Crystals that contain vanadium with a prescribed net spin moment per atom

Calculations with PBE in VASP, done one candidate at a time, are used to find which of 11 crystals that contain vanadium has a net spin moment per atom of 0.200 μB within 0.030 μB.

From earlier calculations, the volume per atom of every candidate is already known:

<table>
<tr><th>candidate</th><th>structure</th><th>volume per atom (Å³)</th></tr>
<tr><td>V2Mn2AlB3</td><td>P6_3/mmc</td><td>10.67</td></tr>
<tr><td>VCo4Si10</td><td>I4/mmm</td><td>13.38</td></tr>
<tr><td>V3Co2NiSi3</td><td>P3m1</td><td>13.57</td></tr>
<tr><td>Mg7Nb4V2</td><td>R-3m</td><td>18.48</td></tr>
<tr><td>VCr2AlO6</td><td>R3</td><td>9.75</td></tr>
<tr><td>VCrNi3Sb4</td><td>P6_3/mmc</td><td>17.46</td></tr>
<tr><td>V6Mn2Co4C</td><td>Fd-3m</td><td>11.58</td></tr>
<tr><td>V9SiGe2</td><td>P-4m2</td><td>13.35</td></tr>
<tr><td>Zr3V2GaSn3</td><td>P6_3/mcm</td><td>19.51</td></tr>
<tr><td>Li2VAlO4</td><td>P2/m</td><td>8.72</td></tr>
<tr><td>V4Co11Si5</td><td>R-3m</td><td>11.29</td></tr>
</table>

Within crystals that contain vanadium, earlier results link a larger volume per atom to a smaller net spin moment per atom in most cases, which guides the choice of candidates.

A first calculation, for Zr3V2GaSn3, yields 0.000 μB. The value is below the target. A candidate with a smaller volume per atom, VCrNi3Sb4 at 17.46 Å³, gives 0.000 μB. Since the result falls short of the target, V3Co2NiSi3 follows, its volume per atom being smaller at 13.57 Å³. The result is 0.059 μB. With the result too low, V6Mn2Co4C is chosen for its smaller volume per atom of 11.58 Å³. It returns 0.194 μB. This is the crystal the search was looking for, found after four runs.